**Searching crystals of space group I-42m for a chosen band gap**

We search among 10 crystals of space group I-42m for one with a band gap of 3.637 eV within 0.090 eV, computing one candidate after the other with AM05 in SIESTA.

Earlier calculations give the formation energy of each candidate, as the following table lists.

| candidate | formation energy (eV/atom) |
|---|---|
| InCd2AuSe4 | −0.352 |
| LiAlCd2Te4 | −0.498 |
| AlCd2AgTe4 | −0.274 |
| KLaZr2O6 | −3.330 |
| AlCd2AuTe4 | −0.214 |
| Al3GaTe4 | −0.078 |
| InCd2AgSe4 | −0.444 |
| CdCu2PbTe4 | −0.033 |
| Zn2GeO4 | −1.471 |
| AlCd2CuTe4 | −0.248 |

Earlier results on crystals of space group I-42m guide the search. In that group, crystals whose formation energy is higher mostly have a smaller band gap. InCd2AgSe4 comes first. Its band gap is 0.254 eV. Too low, so we turn to a lower formation energy and pick KLaZr2O6 (−3.330 eV/atom). The result is 3.604 eV. With this the target 3.637 eV is reached, and this crystal is our answer. The search uses two runs.